Among 11 crystals that contain aluminium, I looked for one with a minimum direct gap of 3.0 eV to within 0.1 eV. The calculations were done with LDA in GPAW 26.7.0, one candidate at a time.

For reference, these are the formation energies of the candidates, known from earlier calculations:

```
candidate	structure	formation energy (eV/atom)
Al4As3P	P-43m	-0.500
AlGaO3	R32	-2.782
AlBiO3	R-3c	-2.417
AlBPN	P3m1	-0.913
LiAlS2	R-3m	-1.391
AlBN2	P-6m2	-0.593
Al5BN6	P3m1	-1.491
Al3GaSb4	I-42m	-0.151
Al2SeS	P-6m2	-0.812
Rb2AlInSe4	I-42m	-1.019
ZnAl2Se2S2	Cmm2	-0.952
```

For crystals that contain aluminium, earlier results suggest that the formation energy and the minimum direct gap mostly move in opposite directions: a higher formation energy tends to mean a smaller minimum direct gap. I chose the candidates with this in mind.

Starting with ZnAl2Se2S2, the result was 2.2 eV. That is too low, so the next candidate has a lower formation energy: Al5BN6, with -1.491 eV/atom. It gave 4.4 eV. From the two latest results, a straight line suggests a formation energy of roughly -1.148 eV/atom. Among the remaining candidates, Rb2AlInSe4 is closest with -1.019 eV/atom. Its result was 2.1 eV. Drawing a straight line through the last two results, the target should lie near a formation energy of -1.204 eV/atom. The closest remaining candidate is LiAlS2 (-1.391 eV/atom), which gave 3.0 eV. That matches the target of 3.0 eV within the tolerance, so this is the crystal I was looking for. It took four runs to find it.